I searched 10 crystals with the cubic perovskite structure for a maximum zone-centre phonon frequency without LO shift of 175.0 cm⁻¹, allowing 20.0 cm⁻¹ either way, calculating one candidate at a time with SevenNet-l3i5 in SevenNet 0.13.0. Each candidate's mean nearest-neighbour distance is known from earlier calculations and is given in the following table.

```
candidate  mean nearest-neighbour distance (Å)
YAlO3                                     2.01
SrRuSe3                                   2.73
BaTiO3                                    2.18
SnPbO3                                    2.23
LaFeS3                                    2.45
BaZrO3                                    2.30
KMgH3                                     2.18
LaAuO3                                    2.25
LaFeSe3                                   2.60
BaSnO3                                    2.27
```

In my earlier results for crystals with the cubic perovskite structure, those with a larger mean nearest-neighbour distance mostly have a lower maximum zone-centre phonon frequency without LO shift. I used this to guide the choice, but only within crystals with the cubic perovskite structure. I started with BaZrO3, whose maximum zone-centre phonon frequency without LO shift came out as 471.8 cm⁻¹. The result was above the target, so the next run was LaFeSe3, with its larger mean nearest-neighbour distance of 2.60 Å. It gave 175.3 cm⁻¹. Since this result is within the tolerance, I stopped here. This is the crystal the search was for.